Looking through calcium-doped crystals that contain oxygen to match a required change in volume per atom

The task was to find which of 11 calcium-doped crystals that contain oxygen had a change in volume per atom of 3.64 %, within 0.10 %. The change in volume per atom was calculated with PBEsol in VASP 6.6.1 for one candidate at a time. For each candidate, the distance to the site's neighbours was known from earlier calculations. The values were as follows.

| candidate | crystal structure | defect | mean distance to neighbours (Å) |
|---|---|---|---|
| Sc2AlGaO6 | R3 | Ca-doped, cell of 40 atoms | 2.302 |
| LuYO3 | P3m1 | Ca-doped, cell of 30 atoms | 2.264 |
| Sr2ZrHfO6 | I4/m | Ca-doped, cell of 30 atoms | 2.669 |
| Mg3B2O6 | Pnnm | Ca-doped, cell of 44 atoms | 2.267 |
| SrHfO3 | I4/mcm | Ca-doped, cell of 30 atoms | 2.666 |
| InGaZnO4 | R3m | Ca-doped, cell of 28 atoms | 2.319 |
| NaLaTi2O6 | I-42m | Ca-doped, cell of 40 atoms | 2.685 |
| LiNbO2 | P6_3/mmc | Ca-doped, cell of 32 atoms | 2.219 |
| Ba3SrNb2O9 | P-3m1 | Ca-doped, cell of 30 atoms | 2.882 |
| LuH3O3 | P6_3 | Ca-doped, cell of 28 atoms | 2.540 |
| La2YAlO6 | R-3 | Ca-doped, cell of 40 atoms | 2.251 |

Since earlier results for calcium-doped crystals that contain oxygen mostly paired a larger distance to the site's neighbours with a smaller change in volume per atom, this was used to decide which candidate to try. For the first candidate, Ca-doped LuH3O3, the change in volume per atom was 1.19 %. Since the result was below the target, I moved to a smaller distance to the site's neighbours and took Ca-doped LiNbO2 (2.219 Å). This gave 3.66 %. This was the crystal that was being looked for, so the search ended.